One at a time, candidates from 13 crystals that contain chromium are calculated with LDA in CP2K, until one shows a maximum atomic spin moment of 4.074 μB within 0.100 μB.

The following values of volume per atom come from earlier calculations on the candidates.

| candidate | volume per atom (Å³) |
|---|---|
| VCrO4 (Cmcm) | 10.96 |
| Cr2AlCuSe6 (R3) | 18.59 |
| CrPO4 (Cmcm) | 9.91 |
| CrPTe3 (C2/m) | 25.90 |
| CrNiB8 (C2/m) | 7.29 |
| CrAlF5 (Immm) | 11.39 |
| ZrCrN2 (P4/mmm) | 10.28 |
| CrGaS2Br2 (Pmm2) | 21.58 |
| CrInBr3 (P2_1/c) | 25.84 |
| CrO2 (P4_2/mnm) | 9.04 |
| Cr3TlB4 (Pmmm) | 9.45 |
| CrBO3 (R-3c) | 8.29 |
| MnCrB8 (C2/m) | 7.06 |

The choice is guided by a trend seen in earlier results for crystals that contain chromium: those with a larger volume per atom mostly show a larger maximum atomic spin moment.

1. The search starts with CrPO4, whose maximum atomic spin moment comes out as 2.966 μB.
2. To bring the value up, a crystal with a larger volume per atom is chosen: Cr2AlCuSe6, at 18.59 Å³. It gives 2.921 μB.
3. With Cr2AlCuSe6, the value moved the wrong way despite the rule of thumb, showing that the volume per atom alone does not decide the outcome. The search continues from here. To bring the value up, a crystal with a larger volume per atom is chosen: CrInBr3, at 25.84 Å³. It gives 4.012 μB.

With this result the target is met, and the search among the crystals is complete.